The aim is the strain along [0001] under uniaxial stress at which the volume per atom of Si7GeC8 (P3m1) comes to 10.50 Å³, within 0.01 Å³. The runs use PET-OMat-S in UPET. Only the settings -2.25, -1.5, -0.75 and 0 % can be computed.

Starting at 0 %, the value is 10.69 Å³. The current value is too high, and stretching a crystal usually gives it more volume. This points to −0.75 % as the next setting. It gives 10.63 Å³. By a linear estimate the target lies at about −2.38 %. The run at −2.25 %, the nearest setting, gives 10.50 Å³. This is within the tolerance, so the search ends.